## Picking one of the crystals that contain aluminium by its shear modulus

The task is to find, among 11 crystals that contain aluminium, a crystal with a shear modulus of 49 GPa give or take 2 GPa. We work through the candidates one by one, using PET-OMat-S in UPET 0.3.1.

Here are the values of formation energy for the candidates, known from earlier calculations.

\begin{tabular}{lrr}
\hline
candidate & structure & formation energy (eV/atom) \\
\hline
Al2Ni3Cu3 & Pmm2 & -0.32 \\
AlCoAgIr & F-43m & 0.00 \\
AlInSbAs & P3m1 & -0.21 \\
Sc2Al2GaN5 & Imm2 & -1.29 \\
SrAl2 & cubic Laves & -0.27 \\
Al3FeNi4 & Cmmm & -0.49 \\
AlIn4As5 & Cm & -0.28 \\
Ti6AlBSb & P-6 & -0.44 \\
Al2GaP3 & Imm2 & -0.56 \\
Al9Co4Ni2 & R3 & -0.51 \\
Al3NiCuRu & P3m1 & -0.51 \\
\hline
\end{tabular}

Earlier results for crystals that contain aluminium show that those with a higher formation energy mostly have a lower shear modulus. We use this to guide the choice among the candidates.

We begin with AlInSbAs, which gives 26 GPa. The value lies below the target, so we turn to Al2GaP3, whose formation energy of -0.56 eV/atom is lower. It comes out at 48 GPa. This is the crystal that meets the target, found after two runs.